## A screen of sheets that contain lead for a chosen energy above the bulk

We screened 15 sheets that contain lead for an energy above the bulk of 0.16 J/m², within 0.02 J/m², by calculating one candidate at a time with rev-vdW-DF2 in VASP 6.6.1. Prior calculations supplied the mean nearest-neighbour distance for the candidates, which is tabulated as follows.

| candidate | form | mean nearest-neighbour distance (Å) |
|---|---|---|
| PbI2 | 2 layers | 3.2452 |
| PbIBr | 3 layers | 3.1235 |
| Pb3SO6 | single layer | 1.8998 |
| GeSnPbTe4 | single layer | 2.9672 |
| PbSnS2 | 2 layers | 2.6612 |
| HgPbSe2 | 2 layers | 2.7312 |
| SiPbSbAs | single layer | 2.5320 |
| Pb3SeC | 2 layers | 2.6668 |
| PbSe | 2 layers | 2.8312 |
| PbC2O4 | single layer | 1.4206 |
| SnPbTeSe2 | single layer | 2.8456 |
| PbSeO3 | 2 layers | 1.8604 |
| CdPbO2 | single layer | 2.2485 |
| CdPb3O4 | single layer | 2.3032 |
| SiSnPbC | single layer | 2.2074 |

Previous results on sheets that contain lead showed the mean nearest-neighbour distance and the energy above the bulk mostly moving in opposite directions, those with a larger mean nearest-neighbour distance having a lower energy above the bulk. This guided the search.

1. We began with PbIBr, which gave 0.19 J/m².
2. This result was too high, so a crystal with a larger mean nearest-neighbour distance was taken next: PbI2, with 3.2452 Å, gave 0.17 J/m².

This value fell within the tolerance, so the crystal was accepted and the search was concluded.